The aim of this search is to find the biaxial strain in the (0001) plane at which the density of Ga2GeBi2Te7 (P3m1) reaches 7.014 g/cm³, within 0.005 g/cm³. Each run is a rev-vdW-DF2 calculation in VASP. Runs are available only at the following settings: -1.5, -0.75, 0, +0.75 and +1.5 %.

A first run is made at +1.5 %. It gives 6.984 g/cm³.

The next setting follows from the fact that stretching a crystal usually lowers its density. Since the value so far is too low, the run is made at 0 %, and the result is 7.011 g/cm³.

This result is within the tolerance, so the search ends here.